The aim is a minimum direct gap of 0.546 eV for YNiBi (half-Heusler), within 0.020 eV. The biaxial strain in the (001) plane required is searched for with revPBE in SIESTA 5.4.2. Calculations are available for -3, -1.5, 0 and +1.5 % only.

The search is started at -1.5 %, which gives 0.672 eV.

With the value too high and only one run available, the direction is unknown. A second run is therefore made at -3 %, giving 0.757 eV.

The direction was wrong, so the setting is changed to 0 %, on the opposite side. At 0 %, 0.543 eV is obtained.

This is within the tolerance, and the search is ended.